We seek the biaxial strain in the (0001) plane at which SrCa2As2 (P-3m1) has a volume per atom of 29.80 Å³, within 0.06 Å³. The answer comes from optB88-vdW calculations in CP2K 2026.2. We can compute results at -2.4, -1.2, 0, +1.2 and +2.4 %, and at no other setting.

The search begins at 0 %, with a result of 30.50 Å³. A value that is too high calls for a change of setting. Since stretching a crystal usually gives it more volume, the change went toward -2.4 %. This gave 29.80 Å³. This matches the target within the tolerance, so the search ends after two runs.